**Selecting crystals of space group C2/m by bulk modulus**

Calculations with PET-OMat-S in UPET 0.3.1, done one candidate at a time, are used to find which of 11 crystals of space group C2/m has a bulk modulus of 292 GPa within 6 GPa. Below, the mean nearest-neighbour distance of each candidate is given as found in earlier calculations.

```
candidate  mean nearest-neighbour distance (Å)
ZrW3N4                                  2.1212
Hf2W3Si10                               2.6189
LiNiAgTe2                               2.6756
CoCuAu2                                 2.6935
Co2Rh                                   2.4993
Ta3Te4                                  2.7928
Hf5SnN6                                 2.2247
Hf4ZnSn                                 2.9597
Ni3P2Cl2                                2.2889
TiNb2Al8                                2.7217
SrZrAl8                                 2.7517
```

Within crystals of space group C2/m, earlier results link a larger mean nearest-neighbour distance to a lower bulk modulus in most cases, which guides the choice of candidates.

1. Co2Rh comes first. Its bulk modulus is 108 GPa.
2. With the result too low, ZrW3N4 is chosen for its smaller mean nearest-neighbour distance of 2.1212 Å. It returns 293 GPa.

That value meets the target of 292 GPa, so this crystal is the one looked for.